The question addressed is which of 10 tin-doped crystals that contain selenium has a change in volume per atom of 2.122 %, within 0.100 %. The change in volume per atom is calculated one candidate at a time with r2SCAN+D3(BJ) in the unnamed plane-wave code. The following table lists the distance to the site's neighbours of the candidates, taken from earlier calculations.

| candidate | crystal structure | defect | mean distance to neighbours (Å) |
|---|---|---|---|
| MoSe2 | P6_3/mmc | Sn-doped, cell of 24 atoms | 2.6641 |
| Bi3SbTe3Se3 | Cm | Sn-doped, cell of 30 atoms | 3.0146 |
| Cu3PSe4 | I-42m | Sn-doped, cell of 40 atoms | 2.5450 |
| Al8Se5S3 | P3m1 | Sn-doped, cell of 48 atoms | 2.6322 |
| Al3CuP2Se2 | P-4m2 | Sn-doped, cell of 32 atoms | 2.5619 |
| Bi3Se4 | R-3m | Sn-doped, cell of 28 atoms | 3.0360 |
| AlCuSe2 | I-42d | Sn-doped, cell of 32 atoms | 2.5791 |
| GaIn2Se3 | P1 | Sn-doped, cell of 36 atoms | 2.7301 |
| Ga2AgAsSe2 | I-4m2 | Sn-doped, cell of 30 atoms | 2.6966 |
| InSe | R3m | Sn-doped, cell of 28 atoms | 2.7788 |

Among tin-doped crystals that contain selenium, a larger distance to the site's neighbours has mostly been found together with a smaller change in volume per atom in earlier results. The choice of the next candidate is guided by this.

A first calculation was made for Sn-doped MoSe2, giving 3.955 %.

Since the result was too high, Sn-doped Bi3SbTe3Se3 was chosen next for its larger distance to the site's neighbours of 3.0146 Å. A value of -1.075 % was obtained.

According to a straight line through the last two results, a distance to the site's neighbours of about 2.7918 Å is needed. The nearest remaining candidate, Sn-doped InSe (2.7788 Å), gave 0.831 %.

The value is too low. The search moves to a smaller distance to the site's neighbours. For Sn-doped Ga2AgAsSe2, with 2.6966 Å, the result is 2.108 %.

This crystal is therefore taken to be the one sought, and the search is concluded after four runs.